Hf3TiS8 (single layer): the share of Hf replaced by Zr required for a given electron affinity

The question was at which share of Hf replaced by Zr the electron affinity of Hf3TiS8 (single layer) reaches 5.21 eV, within 0.01 eV. It was answered by calculations with HSE06 in VASP. Structural relaxation had been carried out beforehand with r2SCAN. The settings at which runs are possible are limited to 0, 33.3, 66.7 and 100 %.

A value of 5.18 eV was obtained from the first run, at 33.3 %. Too low a value was obtained, and one run does not show which way to go. A second run at 100 % gave 5.24 eV. From a straight line through the last two runs, the target is expected at about 67 %. The closest available setting is 66.7 %, and it gave 5.21 eV. The target of 5.21 eV is met within the tolerance, so no further runs were needed.